The aim of this series is to determine at which strain along [001] under uniaxial stress the c-axis Drude plasma energy of YC2 (I4/mmm) reaches 8.040 eV, within 0.020 eV. Calculations with PBEsol in VASP are used to answer this. It should be noted that results can be obtained only at -3, -2, -1 and 0 %.

The initial run was made at 0 % and produced 7.908 eV.

The starting setting was the most extreme one available. Its value fell short of the target. Settings on the far side do not exist, so the search moved the other way. With -2 %, the value is 8.088 eV.

A straight line through the last two runs reaches the target at about -1.5 %. The nearest available setting is -1 %, which gave 8.030 eV.

This value agrees with the target of 8.040 eV within the tolerance, and the search ends here.